The question considered here is which of 14 crystals that contain silicon has a minimum direct gap of 1.70 eV, within 0.20 eV. The minimum direct gap is calculated for one candidate at a time with PBEsol in GPAW. The crystal structures had previously been relaxed with PBE, and these calculations were made on the relaxed structures.

The following table gives the mean atomic mass of every candidate, which is available beforehand:

```
candidate,structure,mean atomic mass (u)
SiPbB2O6,R-3,35.3
ZnAg2SiSe4,I-4,78.1
HfSiSn2O8,C2,47.7
Cd2SiO4,I4/mmm,45.3
SiGe3O8,C2,31.2
TiSiO4,P-42_1m,23.3
YTaSi2O8,I-4m2,37.8
SiSn2PbO8,C2,50.1
SiO2,P6_3/mmc,20.0
HfSiO4,I4_1/amd,45.1
Si7SnC8,P3m1,25.7
Si3Ge,R3,39.2
SiO2,P3_121,20.0
SiGe,wurtzite,50.4
```

For crystals that contain silicon, previous results indicate that the minimum direct gap is mostly smaller where the mean atomic mass is higher. The choice of the next candidate is based on this trend.

The search begins with HfSiO4. Its minimum direct gap is calculated to be 5.58 eV. A higher mean atomic mass is called for, as the last value was too high. For ZnAg2SiSe4, with a mean atomic mass of 78.1 u, the calculation gives 0.66 eV. Being too low, this result points to a crystal with a lower mean atomic mass. The choice falls on SiGe (50.4 u), which yields 0.39 eV. The result for SiGe moved away from the target, contrary to the rule of thumb. The mean atomic mass is therefore not the only factor, and the search continues. As the result falls short of the target, the next candidate should have a lower mean atomic mass. Cd2SiO4, with 45.3 u, gives 1.56 eV. Its value lies within the tolerance, and this crystal is accordingly the one that was sought. The search required four runs.